**Searching crystals that contain silver for a given effective electron mass**

Among 10 crystals that contain silver I want to find one with an effective electron mass of 0.195 mₑ, within 0.020 mₑ. The effective electron mass is computed with PBE in GPAW for one candidate after another. From earlier calculations I already know the minimum direct gap of each candidate:

| candidate | minimum direct gap (eV) |
|---|---|
| AgSbF4 (R-3m) | 2.6 |
| Ag2PbO2 (C2/c) | 1.6 |
| Al2Ag2TeSe3 (C2) | 1.0 |
| SrAgHSe (P4/nmm) | 1.1 |
| LiAg3Cl4 (C2/m) | 1.5 |
| Ag6BiSbSe6 (R3) | 1.2 |
| LiTa2AgO6 (R32) | 2.0 |
| ZnAg2SiSe4 (I-4) | 0.8 |
| Ag2SnPbSe4 (I-4) | 1.1 |
| AlAgSeS (I2_12_12_1) | 1.5 |

Among crystals that contain silver, a larger minimum direct gap has mostly gone with a larger effective electron mass in earlier results, so I let that steer the search.

For ZnAg2SiSe4, the first candidate, I find 0.095 mₑ. Too low, then. I move to Al2Ag2TeSe3, whose minimum direct gap is larger at 1.0 eV, and get 0.119 mₑ. From a linear estimate based on the last two results, the target should lie near a minimum direct gap of 1.6 eV. The closest remaining candidate is Ag2PbO2 (1.6 eV). It gives 0.571 mₑ. That is too high, so I turn to a crystal with a smaller minimum direct gap: SrAgHSe, at 1.1 eV. It gives 0.194 mₑ. That is within the tolerance, so this is the crystal I was looking for.